Search over strain along [11-20] under uniaxial stress for a target volume per atom in BN (P6_3/mmc)

This section determines the strain along [11-20] under uniaxial stress that gives BN (P6_3/mmc) a volume per atom of 9.195 Å³, within 0.010 Å³, from GFN1-xTB calculations in tblite. The available settings are limited to -1.6, -0.8, 0, +0.8 and +1.6 %.

Our starting point is +1.6 %, with a result of 9.293 Å³. We know that stretching a crystal usually gives it more volume. As the present value is too high, the search continues with 0 % and obtains 9.190 Å³. This satisfies the tolerance, and the search concludes.